## Locating a target surface energy among films with (10-10) faces

The question is which of 14 films with (10-10) faces has a surface energy of 2.1 J/m², within 0.1 J/m². The surface energy is calculated with PBEsol in VASP, one candidate at a time. For each candidate the mean nearest-neighbour distance is known from earlier calculations and appears in the following table.

| candidate | crystal structure | film | mean nearest-neighbour distance (Å) |
|---|---|---|---|
| HfN(10-10) | NiAs type | 8.1 Å | 2.1955 |
| NaSrAs(10-10) | P-62m | 20.2 Å | 3.0137 |
| AlSb(10-10) | wurtzite | 3.8 Å | 2.6297 |
| Ti2CO(10-10) | R-3m | 4.3 Å | 1.9785 |
| HgTe(10-10) | P3_121 | 10.4 Å | 2.7398 |
| Ga3As2P(10-10) | P6_3mc | 10.2 Å | 2.3775 |
| Cd2SeS(10-10) | P6_3mc | 3.7 Å | 2.4760 |
| Al2Ni(10-10) | P-3m1 | 12.0 Å | 2.3907 |
| ZrHfC2(10-10) | R-3m | 4.7 Å | 2.1493 |
| FePd(10-10) | NiAs type | 4.6 Å | 2.4945 |
| ZrTiN2(10-10) | R-3m | 5.4 Å | 1.9857 |
| CuAuSn2(10-10) | P-3m1 | 3.7 Å | 2.6145 |
| NiPdSi(10-10) | P-62m | 5.3 Å | 2.3121 |
| Na2MgSn(10-10) | P6_3/mmc | 13.0 Å | 3.0218 |

The choice is guided by earlier results for films with (10-10) faces, in which the surface energy is mostly lower where the mean nearest-neighbour distance is larger. The calculation for Cd2SeS(10-10), taken first, yields 0.3 J/m². Since the result is too low, ZrTiN2(10-10) is taken next, with its smaller mean nearest-neighbour distance of 1.9857 Å. It gives 2.9 J/m². Drawn through the last two results, a straight line meets the target at a mean nearest-neighbour distance of about 2.1366 Å. Nearest among those left is ZrHfC2(10-10), at 2.1493 Å. It yields 4.2 J/m². For ZrHfC2(10-10), the result departs from the target despite the rule of thumb. The mean nearest-neighbour distance is evidently not the only factor, and the search proceeds. Since the result lies above the target, the next candidate should have a larger mean nearest-neighbour distance. The choice is Al2Ni(10-10) (2.3907 Å), giving 1.3 J/m². A straight line through the two latest results suggests a mean nearest-neighbour distance near 2.3241 Å. The remaining crystal closest to it is NiPdSi(10-10) (2.3121 Å), with a result of 2.1 J/m². With this value inside the tolerance, the search is complete after five runs.